The aim was a volume per atom of 20.04 Å³ for GaP (zinc blende), within 0.05 Å³, by varying the biaxial strain in the (001) plane. Calculations used PBEsol in VASP 6.6.1. Only -2.4, -1.2, 0, +1.2 and +2.4 % are available as settings for the runs.

We started at +2.4 %. This gives 20.59 Å³.
It is known that stretching a crystal usually gives it more volume. The result so far was too high, so the next setting was +1.2 %. This gave 20.33 Å³.
A straight line through the last two runs reaches the target at about -0.1 %. The nearest available setting is 0 %, which gives 20.07 Å³.
The search stops here, since the result matches 20.04 Å³ within the tolerance.

The following table gives every run, in the order in which it was carried out.

\begin{tabular}{lr}
\hline
strain (\%) & volume per atom (Å³) \\
\hline
2.4 & 20.59 \\
1.2 & 20.33 \\
0 & 20.07 \\
\hline
\end{tabular}